To find the strain along [1-100] under uniaxial stress that gives SiGe3O8 (R-3) a band gap of 1.344 eV (within 0.007 eV), we ran a series of PBE+D3 calculations in CP2K. Before these calculations, all structures had been relaxed with PBEsol. Keep in mind that the calculations are available at -1.6, -0.8, 0, +0.8 and +1.6 % and at no other settings.

We start at 0 %. This gives 1.476 eV. Too high. One run is not enough to know which way to go, so the next run is at -1.6 %. It gives 1.482 eV. That moved away from the target. We switch to the other side and run at +1.6 %, which gives 1.341 eV. This is acceptably close to the target of 1.344 eV, so the search is complete. By interpolation between the runs, the value would hit 1.344 eV exactly at roughly +1.564 %.